We searched among 11 crystals of 5 elements for one with a formation energy of −0.55 eV/atom, within 0.04 eV/atom, calculating the formation energy of one candidate at a time with r2SCAN in GPAW.

The mean nearest-neighbour distance of each candidate was already known from earlier calculations and is listed below.

| candidate | mean nearest-neighbour distance (Å) |
|---|---|
| CdCu2SnTeSe3 (Ama2) | 2.496 |
| TiGeSn2Se4S4 (C2) | 2.323 |
| Ti2TaNbCu2Ru2 (Pmmm) | 2.674 |
| ZnCuAgSnS4 (I-4) | 2.354 |
| Al2Ga2SbAs2P (Amm2) | 2.445 |
| Ta3Nb2VAs3P3 (C2) | 2.526 |
| Cu2HgSnSe2S2 (Fmm2) | 2.396 |
| In6Ni2CuAg3Au3 (R3) | 2.685 |
| In2CuAgTe2Se2 (C2) | 2.559 |
| BaWMoPbO8 (I-4) | 1.925 |
| Ti2Cr2CuAgS8 (Imm2) | 2.361 |

The choice was guided by earlier results for crystals of 5 elements: among them, a larger mean nearest-neighbour distance mostly came with a higher formation energy.

1. The search started with Cu2HgSnSe2S2. Its formation energy was −0.37 eV/atom.
2. Being too high, the result led to the choice of TiGeSn2Se4S4, a crystal with a smaller mean nearest-neighbour distance of 2.323 Å, which yielded −0.59 eV/atom.

The result was within the tolerance of the target, which identified this crystal as the one sought.